For Zr4Se7S (single layer), the biaxial strain in its plane is sought at which the band gap equals 1.079 eV within 0.030 eV. The search uses r2SCAN as implemented in the unnamed code. The set of permitted settings is limited to -1.5, 0, +1.5 and +3 %, and any run must use one of these.

Run one is made at 0 % and gives 0.920 eV. The value is too low. With only one point there is no indication of direction, so a second run follows at -1.5 %, giving 0.731 eV. On a linear estimate from the two most recent runs, the target lies near +1.3 %. A run at +1.5 %, the nearest available setting, gives 1.093 eV. This is within tolerance of the target, so the search ends here.